This section seeks the pressure at which InBSb2 (P3m1) attains a change in volume per atom of -7.22 %, to within 0.50 %, using PBEsol as implemented in Quantum ESPRESSO. Calculations are available only at 1.5, 3, 4.5 and 6 GPa, so the answer can be given only in terms of these settings.

Starting at 3 GPa, the first run returns -4.81 %. This is too high, and a single run does not show in which direction the setting should move, so a second run is made at 6 GPa, giving -13.05 %. A linear estimate based on the last two runs puts the target near 3.9 GPa. Since the closest setting available is 4.5 GPa, the run is made there, with a result of -7.11 %. Since this agrees with the target of -7.22 % within the tolerance, no further runs are needed.